Screening crystals that contain silicon for a target density

Among 11 crystals that contain silicon, one with a density of 3.421 g/cm³, within 0.200 g/cm³, was sought. Candidates were calculated one after another with HSE06, using VASP. For all candidates, the mean atomic mass was known beforehand:

| candidate | structure | mean atomic mass (u) |
|---|---|---|
| Au2SiPbS4 | I222 | 95 |
| Li2HgSiSe4 | I-42m | 70 |
| Si5SnN8 | Pm | 27 |
| GaInCdSiAs4 | I-4 | 78 |
| PtRhSi | half-Heusler | 109 |
| SnSiO4 | I-4 | 35 |
| Si3SnO8 | P3 | 28 |
| SiO2 | C222_1 | 20 |
| Si3Ge2C | Cmc2_1 | 40 |
| FeSi | P2_13 | 42 |
| ZnSiP2 | I-42d | 39 |

The search was guided by a trend seen earlier for crystals that contain silicon: where the mean atomic mass was higher, the density was mostly higher as well.

The search began with SiO2, which gave 2.135 g/cm³. A candidate with a higher mean atomic mass was needed because the result was too low. SnSiO4, with 35 u, gave 3.163 g/cm³. A straight line through the last two results put the target at a mean atomic mass of about 39 u. Of the remaining candidates, ZnSiP2 came nearest, at 39 u, and it gave 3.387 g/cm³. This was the crystal sought, and the search ended after three runs.